### Search over biaxial strain in the (001) plane for a target mean nearest-neighbour distance of WSi2 (I4/mmm)

Calculations with MACE-MPA-0 in MACE are used to find the biaxial strain in the (001) plane at which the mean nearest-neighbour distance of WSi2 (I4/mmm) comes to 2.57 Å, within 0.01 Å. The runs are limited to 0, +1, +2 and +3 %, and no other settings can be calculated.

A first run was made at 0 %, giving 2.62 Å.

Since the first run, at an extreme setting, gave a value that was too high, the settings on one side only are left. The next run is made with +1 %, giving 2.60 Å.

The next run was made further along, at +2 %, because the last step had not gone far enough. It gave 2.59 Å.

The direction of the last step was correct, but it did not go far enough. At +3 %, further on, 2.57 Å was obtained.

This agrees with the target of 2.57 Å within the tolerance. The search is therefore completed, after four runs.